Searching crystals that contain molybdenum for a target mean nearest-neighbour distance

We search 10 crystals that contain molybdenum for a mean nearest-neighbour distance of 2.743 Å, with a tolerance of 0.030 Å. Candidates are calculated one by one using PET-OMat-S in UPET. The following table gives the known mean atomic mass for each candidate.

| candidate | structure | mean atomic mass (u) |
|---|---|---|
| HfTi2MoO8 | P422 | 41.5 |
| CrMoSb4 | P2/m | 105.8 |
| WMoSi3Ge | Amm2 | 72.8 |
| TiNbMo2 | C2/m | 83.2 |
| TiMo2 | P2_1/m | 79.9 |
| TiCo8Mo3 | P-4m2 | 67.3 |
| AlMo3 | Immm | 78.7 |
| AlFe3Mo3Ge | Pm | 69.4 |
| NbMo2N3 | P-6m2 | 54.5 |
| W2MoO9 | P-3m1 | 50.6 |

Within crystals that contain molybdenum, earlier results show that the mean nearest-neighbour distance is mostly larger when the mean atomic mass is higher. Candidates are chosen with this in mind.

For NbMo2N3, the first candidate, the calculation gives 2.188 Å. This is too low, so the next candidate has a higher mean atomic mass: TiNbMo2, with 83.2 u. It gives 2.724 Å. The search ends with this crystal, which meets the target after two runs.